The pressure at which BaO (rock salt) reaches a chosen entropy at 298 K

Using LDA in Quantum ESPRESSO, I searched for the pressure at which the entropy at 298 K of BaO (rock salt) equals 34.7 J/(K·mol of atoms), within a tolerance of 0.1 J/(K·mol of atoms). Please keep in mind that the runs are restricted to 0, 1.5, 3 and 6 GPa.

The calculation at 0 GPa, the first of the series, gave 35.3 J/(K·mol of atoms).
With the extreme setting of the first run giving too high a result, every remaining candidate lay on a single side of it. Of these, 1.5 GPa was tried next, and the calculation returned 34.7 J/(K·mol of atoms).
As this is within the tolerance, no further runs were needed. The search took two runs in total.